Matching a target minimum direct gap within crystals that contain thallium

The task is to find, among 10 crystals that contain thallium, one with a minimum direct gap of 1.047 eV within 0.100 eV. Each candidate is calculated in turn with HSE06 in VASP 6.6.1. All structures come from an earlier relaxation with PBE, a different method. The table gives the known mean atomic mass of the candidates:

| candidate | structure | mean atomic mass (u) |
|---|---|---|
| InTl2CuCl6 | P-3m1 | 80.0 |
| HfZnTl2S4 | C2/m | 97.6 |
| Ga4Tl4TeSe6S | Amm2 | 108.1 |
| ScTlS2 | P6_3/mmc | 78.4 |
| CsTlF3 | Fm-3m | 78.9 |
| TlClO4 | F-43m | 50.6 |
| Sr2TlAsI2 | P-6m2 | 118.1 |
| NbTl3Se4 | I-43m | 127.7 |
| CsTlCl3 | Fm-3m | 88.7 |
| TiZnTl2S4 | C2/m | 81.3 |

To choose the next candidate, use the trend seen earlier for crystals that contain thallium: those with a higher mean atomic mass mostly have a smaller minimum direct gap.

1. The search begins with CsTlF3, which gives 3.784 eV.
2. Since the value is too high, the search moves to a higher mean atomic mass. The choice is Sr2TlAsI2 (118.1 u), which gives 1.091 eV.

The search therefore ends here, after two runs, with the crystal that reaches 1.047 eV.